At which share of Cd replaced by Zn does Cd5HgS6 (Pm) have a density of 5.31 g/cm³, to within 0.02 g/cm³? We address this with PBEsol calculations in VASP 6.6.1. Only the settings 0, 20, 60, 80 and 100 % were available for the runs.

At 100 %, the calculation yields 4.94 g/cm³. Since the first setting lies at one end of the range, a result that is too low leaves only one side open. The search moves to 80 %. This run gives 5.04 g/cm³. A straight line through the last two runs reaches the target at about 26 %. The nearest available setting is 20 %. It gives 5.26 g/cm³. A linear estimate from the last two points puts the target near 6 %. We run at 0 %, the closest setting available. The result is 5.30 g/cm³. This value meets the target of 5.31 g/cm³ within the tolerance. The search is complete.